# Finding the share of Sb replaced by As that gives AlGaIn2Sb4 (Pmm2) a target mean nearest-neighbour distance

We ask at which share of Sb replaced by As the mean nearest-neighbour distance of AlGaIn2Sb4 (Pmm2) reaches 2.72 Å, within 0.02 Å, and answer with PET-OMat-S calculations in UPET. Runs are available at 0, 25, 50, 75 and 100 % and at no other setting.

A first calculation at 100 % gives 2.55 Å.

Because the first run sits at an extreme setting and falls short of the target, every remaining candidate lies on one side of it. The next run uses 50 % and yields 2.62 Å.

The step helps but not enough. A run further on, at 0 %, returns 2.75 Å.

The runs at 0 % and 50 % enclose the target. We choose 25 % in between and obtain 2.67 Å.

The search ends without a suitable setting. The target of 2.72 Å lies between the results for 0 % and 25 %, which are neighbours, but neither falls within the tolerance. The closest is 0 %, with 2.75 Å, and a straight line between the two results reaches the target at about 9 %.